### BaMn2As2 (I4/mmm): tuning the maximum atomic spin moment through the biaxial strain in the (001) plane

The question is this. At which biaxial strain in the (001) plane does the maximum atomic spin moment of BaMn2As2 (I4/mmm) reach 3.442 μB, within 0.005 μB? Calculations with PBEsol in SIESTA will answer it. Runs are possible at -1, -0.5, 0, +0.5 and +1 %, and at no other setting.

A first calculation at 0 % yields 3.465 μB. The value is too high, but one run gives no direction. A further run at -1 % is needed. It yields 3.414 μB. A straight line through the two latest results suggests about -0.45 %. Since -0.5 % is the nearest setting, we run there. It gives 3.441 μB. The run at -0.5 % gives 3.441 μB, which meets the target of 3.442 μB. This required three runs.